Question: for which biaxial strain in the (110) plane is the density of ZrMnInAu (P4mm) equal to 9.637 g/cm³, within 0.020 g/cm³? I settle it with calculations at the PBE level in VASP 6.6.1. The settings available to me are 0, +1, +2 and +3 %, and nothing in between.

My first calculation is at 0 %, and the result is 9.897 g/cm³. The result is too high. I know that stretching a crystal usually lowers its density, so the next setting is +2 %. It gives 9.648 g/cm³. This satisfies the tolerance, so no further run is needed.